We want the biaxial strain in the (0001) plane at which GeSnSeS (R3m) has a strain normal to the plane of -2.106 %, with a tolerance of 0.200 %. Each run is a PBEsol calculation in GPAW 26.7.0. The available settings are -2, -1, +1 and +2 %. Values between them cannot be run.

Run 1 is at +1 % and gives -1.064 %. At this point the result is too high. It is known that a crystal that is stretched in a plane usually gets thinner across it. Applying this, the next setting is +2 %, and the run gives -2.164 %. This result is within the tolerance, and the search ends after two runs. If we interpolate between the runs, the setting for exactly -2.106 % is about +1.95 %.